Here the question is which of 10 crystals of space group Cm reaches a volume per atom of 22.5 Å³, within 0.7 Å³. The candidates are calculated with SevenNet-0 in SevenNet 0.13.0, one at a time. Each candidate's mean atomic mass is known in advance. The values are as follows.

\begin{tabular}{lr}
\hline
candidate & mean atomic mass (u) \\
\hline
Si7Ge4Sn & 50 \\
Al2GaInN4 & 37 \\
Zn5CdSe3S3 & 64 \\
TaNbAs2P2 & 81 \\
HfTa2Nb3N6 & 75 \\
Sc2InBiO6 & 51 \\
Ga4Sb3As & 90 \\
CrAlB3 & 22 \\
Si3GeSn6 & 87 \\
AlGaInAs3 & 73 \\
\hline
\end{tabular}

The choice is guided by earlier results for crystals of space group Cm. In these, a higher mean atomic mass mostly comes with a larger volume per atom. The search starts with Ga4Sb3As, which gives 28.4 Å³. Too high. AlGaInAs3, with a lower mean atomic mass of 73 u, comes next. It yields 25.5 Å³. Joining the last two results with a straight line points to a mean atomic mass near 55 u. The closest remaining candidate is Sc2InBiO6, at 51 u, which yields 13.1 Å³. A linear estimate from the two most recent results suggests a mean atomic mass of roughly 68 u. The closest candidate left is Zn5CdSe3S3, at 64 u, which yields 22.9 Å³. For Zn5CdSe3S3 we obtain 22.9 Å³, which meets the target. In total the search needed four runs.